**Selection of crystals of three elements by transverse speed of sound**

The search looked for a transverse speed of sound of 3.0 km/s, within 0.1 km/s, among 8 crystals of three elements. Each candidate was calculated in turn in UPET 0.3.1 at the PET-OMat-S level. Earlier calculations had given the volume per atom for each candidate, listed in the table below.

<table>
<tr><th>candidate</th><th>structure</th><th>volume per atom (Å³)</th></tr>
<tr><td>Si3SnC4</td><td>P-43m</td><td>11.8</td></tr>
<tr><td>FeCo3Ni2</td><td>P3m1</td><td>10.9</td></tr>
<tr><td>Zr2NbC</td><td>P6_3/mmc</td><td>17.4</td></tr>
<tr><td>ZnAl3Pt12</td><td>P4/mmm</td><td>15.1</td></tr>
<tr><td>VW2Si6</td><td>Immm</td><td>13.4</td></tr>
<tr><td>Hf3PtSi4</td><td>Pm</td><td>17.0</td></tr>
<tr><td>FePtSi2</td><td>P2_1</td><td>12.7</td></tr>
<tr><td>Si2Ge3Sn</td><td>Imm2</td><td>24.5</td></tr>
</table>

In earlier results for crystals of three elements, those with a larger volume per atom tended to have a lower transverse speed of sound. Candidates were chosen with this in mind.

The search began with Hf3PtSi4, which gave 2.2 km/s. Too low. The search moved to a smaller volume per atom and chose ZnAl3Pt12, at 15.1 Å³, which gave 2.0 km/s. Against expectation, ZnAl3Pt12 moved the result away from the target, showing that the volume per atom did not settle the matter. Since the value fell short of the target, the next candidate was FePtSi2, with a smaller volume per atom of 12.7 Å³. Its result was 2.4 km/s. To raise the value, FeCo3Ni2 was calculated next, its volume per atom being 10.9 Å³ and thus smaller. The result was 3.0 km/s. The target was reached by FeCo3Ni2, at 3.0 km/s.